A target density among crystals with the cubic perovskite structure that contain fluorine

Target: a density of 5.027 g/cm³, within 0.100 g/cm³, among 11 crystals with the cubic perovskite structure that contain fluorine. Candidates are computed in turn with r2SCAN in VASP 6.6.1.

Known mean atomic mass of the candidates:

| candidate | mean atomic mass (u) |
|---|---|
| RbZnF3 | 41.57 |
| CaTlF3 | 60.29 |
| CsMnF3 | 48.97 |
| CsHgF3 | 78.10 |
| CsMgF3 | 42.84 |
| KFeF3 | 30.39 |
| RbMgF3 | 33.35 |
| CsMoF3 | 57.17 |
| KMgF3 | 24.08 |
| TaClF3 | 54.68 |
| NaNiF3 | 27.74 |

Since a higher mean atomic mass has mostly meant a higher density for crystals with the cubic perovskite structure that contain fluorine in earlier results, the next candidate is picked by its mean atomic mass.

The search starts with KFeF3, which gives 3.691 g/cm³. To go up, the next choice is CsMnF3, whose mean atomic mass of 48.97 u is higher. It gives 5.034 g/cm³. With this result the search has found its crystal, after two runs.